The question is at which strain along [001] under uniaxial stress the volume per atom of BeCl2 (Ibam) reaches 21.97 Å³, within 0.04 Å³. It is answered by calculations with rev-vdW-DF2 in VASP. At settings other than 0, +1.5, +3 and +4.5 %, no runs could be done.

The calculation at 0 % serves as a starting point and gives 21.63 Å³. The current result is too low, and stretching a crystal usually gives it more volume. This fixes the side on which the next setting is chosen. At +3 % the calculation gives 22.05 Å³. As the target is enclosed by the runs at 0 % and +3 %, the next setting is +1.5 %, between them. It gives 21.84 Å³. Of the two neighbouring settings +1.5 % and +3 %, whose results bracket the target of 21.97 Å³, neither lies within the tolerance. The best available value is 22.05 Å³, obtained at +3 %. A linear interpolation places the target at about +2.4 %.